**Searching among crystals of space group P3m1 that contain phosphorus for a chosen minimum direct gap**

The task is to find, among 11 crystals of space group P3m1 that contain phosphorus, one whose minimum direct gap equals 2.965 eV to within 0.060 eV. Candidates are calculated one after another with G0W0@LDA, using ABINIT. The atomic positions and cell shapes come from a prior relaxation at the PBEsol level.

The table below gives the known mean atomic mass of every candidate.

| candidate | mean atomic mass (u) |
|---|---|
| Al2InP3 | 44 |
| CaMg2BiP | 66 |
| Ga3As2P | 65 |
| GaInP2 | 62 |
| AlInP2 | 51 |
| Al3Sb2P | 59 |
| AlGa2AsP2 | 51 |
| Ga2AsP | 61 |
| Al2GaP3 | 36 |
| AlIn2P3 | 58 |
| Mg3SbP | 45 |

For crystals of space group P3m1 that contain phosphorus, earlier work suggests a general tendency: where the mean atomic mass is higher, the minimum direct gap is mostly smaller. The search makes use of this. Beginning with CaMg2BiP, the minimum direct gap is found to be 1.054 eV. The last result lies below the target, which points to a crystal with a lower mean atomic mass. Al2InP3, at 44 u, produces 2.512 eV. A linear estimate from the last two results gives a mean atomic mass of about 37 u. Al2GaP3 is nearest among those left. Its mean atomic mass is 36 u, and it gives 2.962 eV. This is the crystal the search was meant to find, and it took three runs to reach it.